The aim is to find the strain along [1-100] under uniaxial stress at which Ge3N4 (P31c) reaches a volume per atom of 12.31 Å³, to within 0.01 Å³. We use PET-OMAD-S calculations, run in UPET 0.3.1. We can only run the calculation at -2.25, -1.5, -0.75 and 0 %.

Our first run is at -1.5 % and gives 12.36 Å³.
With the value too high at this point, the physics helps: stretching a crystal usually gives it more volume. Following that, the next setting is -2.25 %, which gave 12.32 Å³.
With that, the result is within the tolerance and the search is done.